The target is a volume per atom of 22.49 Å³, within 0.70 Å³, among 9 crystals of space group Ccce. Each candidate's volume per atom is calculated in turn with PBE in VASP 6.6.1. The candidates and their known mean atomic masses are as follows.

| candidate | mean atomic mass (u) |
|---|---|
| W2Mo | 154.54 |
| Ge | 72.63 |
| WSi4 | 59.24 |
| B | 10.81 |
| ZrH4 | 19.05 |
| TmI4 | 135.31 |
| C | 12.01 |
| AlAs4 | 65.33 |
| Mg4Se | 35.24 |

In earlier results for crystals of space group Ccce, the volume per atom was mostly larger where the mean atomic mass was higher. I took this as the guide for the search.

1. For C, the first candidate, the result is 5.55 Å³.
2. The value is too low, so a higher mean atomic mass is needed. Ge, at 72.63 u, gives 22.76 Å³.

This is the crystal in question. The search is finished after two runs.